Which of 11 crystals that contain silicon has an elastic constant C11 of 247.4 GPa, within 6.0 GPa? The elastic constant C11 is calculated with optB88-vdW in CP2K, one candidate at a time.

The formation energy of each candidate, known from earlier calculations:

| candidate | formation energy (eV/atom) |
|---|---|
| SiSn (zinc blende) | 0.1741 |
| HgSiBiN (P3m1) | 0.4580 |
| SiS2 (CdI2 type) | -0.6794 |
| SiSeS (P3m1) | -0.4454 |
| AuSi (NiAs type) | 0.2049 |
| SiGe (zinc blende) | 0.0478 |
| SrSiN2 (P4/nmm) | -1.0736 |
| RuSi (CsCl type) | -0.4102 |
| ZrSiS (P4/nmm) | -1.3556 |
| ZrSiTe (P4/nmm) | -0.7789 |
| SiGe (P3m1) | 0.0390 |

The choice is guided by earlier results for crystals that contain silicon: where the formation energy is higher, the elastic constant C11 is mostly lower.

The first candidate is HgSiBiN. Its elastic constant C11 comes out at 83.2 GPa.

Too low. Next comes SiSeS, with a lower formation energy of -0.4454 eV/atom, giving 166.9 GPa.

The last two results, on a straight line, call for a formation energy near -1.3143 eV/atom. ZrSiS comes closest with -1.3556 eV/atom and gives 251.0 GPa.

This is the crystal the search was for, and no further candidate is checked.